The task is to find, among 10 crystals of space group Pmm2, a crystal whose longitudinal speed of sound is 6.217 km/s. A deviation of 0.100 km/s is allowed. The calculations use MACE-MPA-0 in MACE, one crystal after another. The mean atomic mass is known in advance for each crystal. Here are the values.

| candidate | mean atomic mass (u) |
|---|---|
| CoNiCu2 | 61.2 |
| Ti2NbCo8Cu | 60.3 |
| FeCo2Ni4Cu | 59.0 |
| NiCu5Sn2 | 76.7 |
| Ga2In2SbAsP2 | 78.5 |
| B4SbAsP2 | 37.7 |
| La6LuSc | 131.7 |
| Mo2AsP | 74.4 |
| Al4Ni2CuIr | 60.1 |
| Mn2FeCo | 56.2 |

Among crystals of space group Pmm2, a higher mean atomic mass mostly goes with a lower longitudinal speed of sound. This is known from earlier results, and it guides our choice. The first candidate is CoNiCu2. Its longitudinal speed of sound comes out as 5.339 km/s. This is too low. So we pick a crystal with a lower mean atomic mass: B4SbAsP2, with 37.7 u. It gives 7.354 km/s. A linear estimate from the last two results gives a mean atomic mass of about 51.0 u. Among the crystals left, Mn2FeCo is nearest, at 56.2 u. There we get 6.211 km/s. This crystal meets the target of 6.217 km/s. We stop after three runs.